The aim was a lattice parameter c of 7.9753 Å for Zn2Cu4GeSnSe8 (C2), with a tolerance of 0.0030 Å, reached by varying the pressure. All runs were done in VASP at the r2SCAN level. Runs were available for 0, 0.5, 1 and 1.5 GPa, and only for these.

The run at 0 GPa came first and yielded 7.9971 Å. The value so far was too high. Because pressure usually shortens the lattice parameters, the next run used 0.5 GPa, which gave 7.9760 Å. This lay close enough to 7.9753 Å, and the search was ended after two runs.